**Pressure required for a chosen lattice parameter a in VSi5C6 (P-4m2)**

Target: a lattice parameter a of 3.0642 Å for VSi5C6 (P-4m2), to within 0.0020 Å, by varying the pressure. Calculations were done with PET-OMat-S in UPET 0.3.1. We can carry out calculations at 0, 2.5, 5, 7.5 and 10 GPa, and at no other settings.

The run at 0 GPa comes out at 3.1001 Å. So far the result is too high, and pressure usually shortens the lattice parameters. That points to 2.5 GPa, which gives 3.0873 Å. Drawing a straight line through the last two results suggests about 7.0 GPa. The nearest setting we can use is 7.5 GPa, giving 3.0639 Å. Close enough to 3.0642 Å, so the search is complete.

The runs described above are listed below in the order in which they were carried out.

\begin{tabular}{lr}
\hline
pressure (GPa) & a (Å) \\
\hline
0 & 3.1001 \\
2.5 & 3.0873 \\
7.5 & 3.0639 \\
\hline
\end{tabular}